Which of 11 films that contain iron has a net spin moment per atom of 1.7 μB, within 0.1 μB? The net spin moment per atom is calculated with PBE in SIESTA, one candidate at a time. The density of states near the Fermi level of each candidate is known from earlier calculations:

| candidate | crystal structure | film | DOS within 0.2 eV of the Fermi level (states/eV per atom) |
|---|---|---|---|
| Zr2Fe3Rh5(110) | – | 11 Å, Zr at the surface | 0.99 |
| FeCuSe2(11-20) | P3m1 | 3.9 Å | 1.22 |
| BeFeNi2(110) | P4/mmm | 7.2 Å | 0.77 |
| FeCu3(110) | P4/mmm | 3.6 Å | 0.58 |
| Fe2Ni3Pd3(111) | – | 8 Å, Pd at the surface | 0.74 |
| Ti2V3Fe5(110) | – | 10 Å, Ti at the surface | 0.86 |
| FeNi(001) | P2/m | 22.6 Å | 0.86 |
| FeNi2Ru(101) | – | 8 Å, Ru at the surface | 1.07 |
| FeCoPd2(110) | Pmmm | 6.6 Å | 1.05 |
| Fe4Ni(110) | I4/m | 4.5 Å | 1.28 |
| Fe2PdPt(110) | P4/mmm | 5.8 Å | 0.92 |

In previous results for films that contain iron, the net spin moment per atom is mostly larger when the density of states near the Fermi level is higher. That trend guides which candidate to try. The first candidate is Fe2Ni3Pd3(111), with a net spin moment per atom of 1.1 μB. The value falls short, so the next choice is Fe2PdPt(110), with a higher density of states near the Fermi level of 0.92 states/eV per atom. It comes out at 1.8 μB. So this crystal meets the target 1.7 μB, and no further candidates need to be checked.